We want to find the biaxial strain in the (0001) plane at which Ba2CuO2F (R-3m) has a mean nearest-neighbour distance of 2.248 Å, give or take 0.001 Å. To find it, we run vdW-DF-cx calculations in SIESTA. The available settings are limited to -1, 0, +1 and +2 %.

The first run, at +1 %, gives 2.245 Å. Our current value is too low, and stretching a crystal usually moves its atoms apart. The search therefore moves to +2 %, which gives 2.248 Å. That is within the tolerance, so the search ends here.